We search 15 crystals of space group Pm for one with a band gap of 0.359 eV. A deviation of up to 0.030 eV is accepted. Each candidate is calculated in turn with PBE+D4 in CP2K 2026.2. The formation energy of every candidate is known from earlier calculations. It is shown below.

```
candidate     formation energy (eV/atom)
Cd3HgSe4                          -0.444
Cd3HgS4                           -0.590
Al3GaSb2AsP                       -0.239
GaSb7As8                          -0.003
GaInSbAs                          -0.125
Bi2Sb2Te3Se3                      -0.256
Al2GaInSb4                        -0.069
Al4Sb2AsP                         -0.279
Cd3HgTe4                          -0.286
GaInSbP                           -0.138
GaIn7As8                          -0.186
Al2GaInN4                         -0.891
RbLaAl2As2                        -0.391
KLaAl2As2                         -0.399
In6As5P                           -0.180
```

Among crystals of space group Pm, a higher formation energy mostly goes with a smaller band gap. Earlier results show this. We use it to choose the next candidate. First, GaInSbP is calculated. Its band gap is 0.000 eV. Since the result is too low, the next candidate has a lower formation energy. It is Cd3HgTe4, whose formation energy is -0.286 eV/atom. The calculation gives 0.348 eV. The result lies within the tolerance. So this is the crystal sought.